## Candidates among crystals of the CsCl type for a required Fermi velocity

Among 11 crystals of the CsCl type, a crystal with a Fermi velocity of 2.50 ×10⁵ m/s (tolerance 0.40 ×10⁵ m/s) is sought. Candidates are calculated one after the other with r2SCAN+rVV10 using VASP. All crystal structures had first been relaxed with PBEsol before the values were calculated. The mean atomic mass of each candidate is already known and is listed below.

| candidate | mean atomic mass (u) |
|---|---|
| FeCo | 57 |
| TiCo | 53 |
| HfCo | 119 |
| FeNi | 57 |
| MgTi | 36 |
| ZnCu | 64 |
| CuAu | 130 |
| GaCu | 67 |
| AlNi | 43 |
| CoGe | 66 |
| AlCo | 43 |

In earlier results for crystals of the CsCl type, the mean atomic mass and the Fermi velocity mostly rise together: a higher mean atomic mass is accompanied by a higher Fermi velocity. The choice of candidates follows this trend.

Starting with CoGe, the result is 7.83 ×10⁵ m/s. The value exceeds the target. Next, MgTi is chosen for its lower mean atomic mass (36 u), and 2.42 ×10⁵ m/s is obtained. This crystal is accordingly taken as the one that was looked for, and no further crystals are examined.